**Which of the crystals that contain titanium has the maximum zone-centre phonon frequency without LO shift we need**

The question was which of 13 crystals that contain titanium has a maximum zone-centre phonon frequency without LO shift of 237.0 cm⁻¹, to within 20.0 cm⁻¹. I calculated the maximum zone-centre phonon frequency without LO shift for one candidate at a time with MACE-MPA-0 in MACE.

The candidates' mean nearest-neighbour distances, from calculations done earlier, are set out in this table:

| candidate | structure | mean nearest-neighbour distance (Å) |
|---|---|---|
| Ti3Co2NiSi3 | Amm2 | 2.4160 |
| ZrTiCd2O6 | P4/mmm | 2.1172 |
| SrTiAl2O6 | P4/mmm | 1.9784 |
| Hf2TiNbO8 | P2 | 2.0220 |
| Sr3HfTi2O9 | Cmmm | 2.1259 |
| Ti7CoSi8 | Pm | 2.4463 |
| TiMoCN | P3m1 | 2.1575 |
| HfTiN | Cmmm | 2.1425 |
| TiCu2 | P6/mmm | 2.5035 |
| Ti2N | CdI2 type | 2.0903 |
| TiCo2PdSi8 | P4/mmm | 2.3452 |
| Ti2V2WC5 | R-3m | 2.1207 |
| LaTiFePbO6 | F-43m | 2.1379 |

For crystals that contain titanium, previous results suggest that where the mean nearest-neighbour distance is larger, the maximum zone-centre phonon frequency without LO shift is mostly lower. I let that guide the search. Ti7CoSi8 was calculated first and gave a maximum zone-centre phonon frequency without LO shift of 408.0 cm⁻¹. Being above the target, this pointed towards a larger mean nearest-neighbour distance, so I took TiCu2 next, with a mean nearest-neighbour distance of 2.5035 Å, and got 230.5 cm⁻¹. So this is the crystal in question, and the search ended after two runs.